**Determination of the biaxial strain in the (11-20) plane at which Mn2CoNiSb2 (R3m) attains a given volume per atom**

Calculations with PBE in VASP are used to determine the biaxial strain in the (11-20) plane at which the volume per atom of Mn2CoNiSb2 (R3m) equals 17.045 Å³, within 0.030 Å³. Only a limited set of settings is available for the calculations, namely -1.6, -0.8, 0, +0.8 and +1.6 %.

A starting value of 16.745 Å³ is obtained at 0 %. The next setting is fixed by the observation that stretching a crystal usually gives it more volume. As the present value is too low, the run is made at +1.6 %. It gives 17.049 Å³. This value is accepted, as it lies within the tolerance of the target.